For CrP2 (C2/m), we look for the thickness of a film with (100) faces at which the work function equals 4.66 eV within a tolerance of 0.01 eV. The answer is found by running PBEsol calculations in SIESTA 5.4.2 at several settings. The calculations start from crystal structures that had previously been relaxed with r2SCAN. Runs can be carried out at 3.5, 7.1, 10.6 and 14.1 Å and at no other settings.

The search begins at 10.6 Å, where the result is 4.70 eV. The result is too high, but one run cannot show which way the setting should change, so the next calculation is done at 7.1 Å. It gives 4.73 eV. The last step went the wrong way, so the next run is made on the other side, at 14.1 Å, and gives 4.66 eV. This meets the target of 4.66 eV within the tolerance, and the search stopped after three runs in total.